Screening of crystals of space group Amm2 for a target transverse speed of sound

Among 10 crystals of space group Amm2, one with a transverse speed of sound of 1.997 km/s, within 0.070 km/s, was sought. The transverse speed of sound was calculated for one candidate at a time with the unnamed plane-wave code at the PBEsol level.

For each candidate, the volume per atom was determined in earlier calculations. These values are listed in the following table.

| candidate | volume per atom (Å³) |
|---|---|
| V3Rh5 | 13.208 |
| Al2Ga2SbP3 | 22.267 |
| TaWMo2N4 | 10.128 |
| Ti3W3Si4 | 14.327 |
| ZrGePb2O6 | 13.484 |
| TiTaAl4 | 15.659 |
| TaW2CN2 | 10.348 |
| Ti2Pd3WGe3 | 15.107 |
| Ti3Mo3Si4 | 14.351 |
| MgZnCd2Se4 | 26.085 |

For crystals of space group Amm2, it was found earlier that the transverse speed of sound is mostly lower where the volume per atom is larger. This trend is used in selecting candidates.

1. The calculations began with V3Rh5, whose transverse speed of sound came out as 3.448 km/s.
2. The value exceeds the target. Accordingly, Al2Ga2SbP3, whose volume per atom is larger at 22.267 Å³, was calculated next and yielded 3.323 km/s.
3. Since the last result was too high, a candidate with a larger volume per atom was taken. For MgZnCd2Se4 (26.085 Å³), 1.870 km/s was obtained.

The search was stopped after three runs. As follows from the results collected and the rule applied, the wanted crystal should have a volume per atom between 22.267 Å³ and 26.085 Å³. No candidate in this interval remains to be tried. Of the values obtained, 1.870 km/s for MgZnCd2Se4 came closest to 1.997 km/s.